**Search over shear strain between [110] and [001] for a chosen mean nearest-neighbour distance of GeO2 (rutile)**

Target: a mean nearest-neighbour distance of 1.8880 Å for GeO2 (rutile), within 0.0008 Å. Calculations with PET-OMat-S in UPET search over shear strain between [110] and [001]. Available settings for runs: 0, +1.12, +2.25 and +3.38 %, and none in between.

The search starts at 0 % and gets 1.8984 Å. The first run used the extreme setting and gave a value that is too high, so only settings on one side remain. The next is +2.25 %, which gives 1.8905 Å. A linear estimate from the last two runs puts the target near +3.0 %. The closest setting, +3.38 %, yields 1.8866 Å. No setting meets the target of 1.8880 Å. It lies between the results of the neighbouring settings +2.25 % and +3.38 %, but neither is within tolerance. The closest is +3.38 %, at 1.8866 Å. A straight line between the two results reaches the target at about +3.0 %.

Table of runs, in order of execution:

```
strain (%)  mean nearest-neighbour distance (Å)
0                                        1.8984
2.25                                     1.8905
3.38                                     1.8866
```